Picking from crystals that contain niobium by density

13 crystals that contain niobium. Looking for a density of 7.9 g/cm³ (within 0.2 g/cm³). One calculation per candidate, PBEsol in Quantum ESPRESSO.

Mean atomic mass is already known for every candidate. Listed below.

```
candidate    structure  mean atomic mass (u)
CsNb2SbO7       P4/mmm                  50.2
TiNbW2O8          Pmmm                  53.0
NbTlPb2O6         Amm2                  80.8
NbV3W2C3            R3                  72.2
Ba2TiNbSe6       P-3m1                  88.9
HfTi2NbO8           Cm                  41.3
NbMoAs2          P-3m1                  84.7
Ti2NbN3           Cmmm                  38.4
TiNbV2O8          Immm                  30.9
Nb2VN3            Immm                  46.5
TaNbO5            Amm2                  50.6
Nb5S4             I4/m                  65.9
Ta2Nb2V2C5N         Pm                  60.3
```

We pick using a trend seen before in crystals that contain niobium. Those with a higher mean atomic mass mostly have a higher density. The trend is not assumed beyond crystals that contain niobium.

Run 1 is CsNb2SbO7. Its density comes out at 5.5 g/cm³. Too low a result points to a higher mean atomic mass, and NbTlPb2O6, at 80.8 u, is calculated next, yielding 8.8 g/cm³. Linear estimate for mean atomic mass: 72.5 u. NbV3W2C3 is closest among those left, with 72.2 u. Value 10.2 g/cm³. NbV3W2C3 does not follow the rule. Other factors besides mean atomic mass matter. Going on. Over target, so lower mean atomic mass next. Candidate TaNbO5, mean atomic mass 50.6 u. Result: 6.1 g/cm³. From the last two results, a straight line points to a mean atomic mass of about 60.1 u. Ran Ta2Nb2V2C5N (60.3 u): 9.2 g/cm³. Linear estimate: mean atomic mass near 56.2 u. Nearest remaining candidate is TiNbW2O8, at 53.0 u. Got 8.0 g/cm³. So this crystal meets the target of 7.9 g/cm³. Search finished after six runs.